I want the strain along [100] under uniaxial stress at which Hf2Ta3WC6 (C2) has a volume per atom of 11.55 Å³, to within 0.01 Å³. To find it, I run SevenNet-l3i5 calculations in SevenNet. For the calculations, I am limited to -2, -1, 0, +1 and +2 %.

I start at +2 %, which gives 11.64 Å³. So far the value is too high. From physics, stretching a crystal usually gives it more volume. I therefore continue with +1 %, and the result is 11.59 Å³. I draw a straight line through the last two results. It meets the target near +0.2 %, so I run at 0 %, the closest setting, and get 11.55 Å³. I am now within the tolerance of the target and stop after three runs.

All runs from the steps above are listed below in the order I made them.

| strain (%) | volume per atom (Å³) |
|---|---|
| 2 | 11.64 |
| 1 | 11.59 |
| 0 | 11.55 |